**Finding the biaxial strain in the (001) plane that gives FeNi (P4/mmm) a specified mean nearest-neighbour distance**

For FeNi (P4/mmm), the biaxial strain in the (001) plane is sought at which the mean nearest-neighbour distance equals 2.5142 Å within a tolerance of 0.0010 Å. The calculations are done with PBE in VASP. Only the settings -0.5, 0, +0.5 and +1 % are available for the runs.

The first run, at −0.5 %, gives 2.5019 Å.

The result so far is too low, and since stretching a crystal usually moves its atoms apart, the setting +0.5 % is the appropriate next step. It gives 2.5217 Å.

A straight line through the last two runs reaches the target at about +0.12 %. The nearest available setting is 0 %, which gives 2.5144 Å.

This result is acceptable within the tolerance, which ends the search.